Which of 8 crystals that contain caesium has a maximum zone-centre phonon frequency without LO shift of 652 cm⁻¹, within 20 cm⁻¹? We calculated the maximum zone-centre phonon frequency without LO shift with r2SCAN in the unnamed plane-wave code, one candidate at a time.

The following table gives the known mean atomic mass of each candidate.

<table>
<tr><th>candidate</th><th>mean atomic mass (u)</th></tr>
<tr><td>CsNaTe (P4/nmm)</td><td>94</td></tr>
<tr><td>CsSrBr3 (Pnma)</td><td>92</td></tr>
<tr><td>Cs2Sn2O3 (R-3m)</td><td>79</td></tr>
<tr><td>CsLiMoO4 (F-43m)</td><td>43</td></tr>
<tr><td>CsLaZr2O6 (Amm2)</td><td>55</td></tr>
<tr><td>CsZnF3 (cubic perovskite)</td><td>51</td></tr>
<tr><td>Cs2BrF (R-3m)</td><td>91</td></tr>
<tr><td>CsPbBr3 (Pnma)</td><td>116</td></tr>
</table>

The choice of candidates was guided by earlier results for crystals that contain caesium, in which a higher mean atomic mass mostly goes with a lower maximum zone-centre phonon frequency without LO shift.

The first candidate, CsNaTe, gives a maximum zone-centre phonon frequency without LO shift of 181 cm⁻¹.

Since the result is too low, CsLaZr2O6, whose mean atomic mass is lower at 55 u, was calculated next, giving 722 cm⁻¹.

With the value above the target, the search moved to Cs2Sn2O3, a crystal with a higher mean atomic mass (79 u), which gives 665 cm⁻¹.

With the tolerance met, this crystal is identified as the one sought.